# The thickness of a film with (110) faces at which LaAu (CsCl type) reaches the wanted density of states near the Fermi level

Our aim was to tune the thickness of a film with (110) faces until the density of states near the Fermi level of LaAu (CsCl type) came within 0.01 states/eV per atom of 0.92 states/eV per atom. All runs were done in SIESTA with PBE. The geometries were relaxed first, using PBEsol, and then kept fixed for these calculations. Our choice was restricted to the settings we could actually run, which were 5.3, 10.5, 15.8 and 21 Å.

We started at 10.5 Å and got 0.97 states/eV per atom. The value is above the target, but from a single run we do not know in which direction to move. A second run at 21 Å gives 0.91 states/eV per atom. That does it. 21 Å gives 0.91 states/eV per atom, and we reached the target of 0.92 states/eV per atom in two runs.